We search 12 crystals of space group Pm that contain nitrogen for a band gap of 0.47 eV, allowing a tolerance of 0.10 eV. Each candidate is treated individually with GPAW at the PBEsol level.

The candidates and their known mean atomic mass are listed as follows.

| candidate | mean atomic mass (u) |
|---|---|
| Si3Sn3N8 | 39.46 |
| BaSnC2S2N2Cl2 | 44.31 |
| Cs2PNO6 | 40.68 |
| SiGePbN4 | 51.99 |
| Zn6WMoN8 | 49.01 |
| TiSiGeN4 | 29.23 |
| Na2PNO6 | 18.70 |
| Rb2PNO6 | 31.19 |
| ZnAl2GeN4 | 31.00 |
| K2PNO6 | 21.92 |
| Zn6WTeN8 | 50.99 |
| Zr2TaNbC2N2 | 63.54 |

The choice of the next candidate is informed by earlier results for crystals of space group Pm that contain nitrogen, in which the band gap tends to be smaller where the mean atomic mass is higher.

For the first candidate, Cs2PNO6, the calculation yields 3.04 eV.

This result is too high, so a crystal with a higher mean atomic mass is chosen next: Zr2TaNbC2N2, with a mean atomic mass of 63.54 u. It gives 0.00 eV.

The value lies below the target. The next candidate, SiGePbN4, has a lower mean atomic mass of 51.99 u and gives 0.50 eV.

This identifies the crystal sought, and no further candidates need to be examined.